Which number of layers brings ZnCl2 (P4_2/nmc) to the wanted minimum direct gap?

We calculate the minimum direct gap of ZnCl2 (P4_2/nmc) with PBE+D3(BJ) in GPAW 26.7.0 at several values of the number of layers, and stop when it reaches 4.34 eV within 0.02 eV. At present the workflow accepts just the settings 1, 2, 3 and 5 layers.

We begin with a run at 3 layers, which gives 3.98 eV. Since the value is too low and one point gives no direction, we make a second run at 5 layers. It yields 3.89 eV.

That step moves away from the target. We therefore try 2 layers, on the other side, and get 4.05 eV. We keep the direction and extend the step to 1 layer. The result is 4.33 eV. This is within the tolerance, so the search ends.